Question: at which biaxial strain in the (0001) plane does the band gap of Ba3SrTa2O9 (P-3m1) reach 3.330 eV, within 0.020 eV? Answered with LDA calculations in GPAW. Only the settings -4.5, -3, -1.5 and 0 % are open for runs.

Starting at −3 %, the result is 3.283 eV. Below target. To find the direction, a second run at −1.5 %: 3.368 eV. The search ends without a match. −3 % and −1.5 % are neighbours among the available settings, and their results bracket 3.330 eV without either falling within the tolerance. Closest is −1.5 %, with 3.368 eV. Linear interpolation puts the target at about −2.2 %.